Matching a target ionisation energy across sheets that contain scandium

The goal is an ionisation energy of 5.667 eV, within 0.050 eV, among 11 sheets that contain scandium. We calculate candidates one by one with HSE06 in VASP 6.6.1. We take the structures from an earlier relaxation with PBEsol. The table below lists the band gap of each candidate from earlier calculations.

```
candidate      band gap (eV)
ScSb2Se4Br             1.553
Sc2Te3                 1.144
Sc2SeS2                2.222
Sc2CdSe4               2.076
ScBiTe2Se              1.306
MgSc2Se4               2.314
ScSbI6                 3.064
ScInSb4Se8Br2          1.778
Sc2SnTe4               1.004
Sc2ZnSe4               1.776
ScCl3                  5.531
```

Earlier results for sheets that contain scandium show that those with a larger band gap mostly have a higher ionisation energy. We use this to guide the choice.

The first candidate is ScCl3, and its ionisation energy comes out as 9.089 eV. The result is too high. Next comes ScSb2Se4Br, whose band gap is smaller at 1.553 eV, and it yields 5.627 eV. The search ends with ScSb2Se4Br, which gives 5.627 eV.